Which of 10 crystals that contain indium has a minimum direct gap of 1.867 eV, to within 0.100 eV? We calculate the minimum direct gap for one candidate at a time, using WC in FLEUR. Before these calculations, the crystal structures were relaxed with a different method, PBEsol.

The table below lists the mean atomic mass of each candidate, which is already known.

| candidate | structure | mean atomic mass (u) |
|---|---|---|
| InP | wurtzite | 72.90 |
| ScInN2 | R-3m | 46.95 |
| YSc2In2N5 | I4mm | 47.85 |
| ScAlIn2O6 | R3 | 39.76 |
| Sc2AlInN4 | Cm | 35.97 |
| YGa2InO6 | R3 | 43.92 |
| Rb2NaInF6 | Fm-3m | 42.27 |
| YAlInN3 | P3m1 | 45.45 |
| GaInCu2O4 | P-3m1 | 46.95 |
| GaInN2 | Pmc2_1 | 53.14 |

For crystals that contain indium, earlier results suggest that the minimum direct gap is mostly smaller where the mean atomic mass is higher. This is our guide in choosing the next candidate. The search starts with GaInCu2O4, for which we obtain 0.982 eV. That is too low, so we pick a crystal with a lower mean atomic mass: Rb2NaInF6, whose mean atomic mass is 42.27 u. It gives 5.523 eV. Fitting a straight line to the last two results, we expect the target near a mean atomic mass of 46.04 u. We try YAlInN3, the nearest remaining candidate at 45.45 u, and get 1.917 eV. This is within the tolerance, so this crystal is the one we were looking for.